**Finding the share of Nb replaced by W that gives TaNbC2 (P-6m2) a chosen density of states near the Fermi level**

The share of Nb replaced by W is adjusted until the density of states near the Fermi level of TaNbC2 (P-6m2) lies within 0.010 states/eV per atom of 0.682 states/eV per atom. Each run uses r2SCAN+rVV10 as implemented in VASP 6.6.1. Structural relaxation preceded these calculations and was done with r2SCAN. The available runs cover the settings 0, 33.3, 66.7 and 100 %. No other setting can be run.

At 0 %, the result is 0.718 states/eV per atom. The first run was made at an extreme setting. Its result was too high. This left only the settings on one side as candidates. The next choice was 66.7 %, which gave 0.594 states/eV per atom. The last two runs suggest, by a linear estimate, a setting of about 19 %. The closest available one is 33.3 %. It gives 0.679 states/eV per atom. This value is within the tolerance. The search ends after three runs.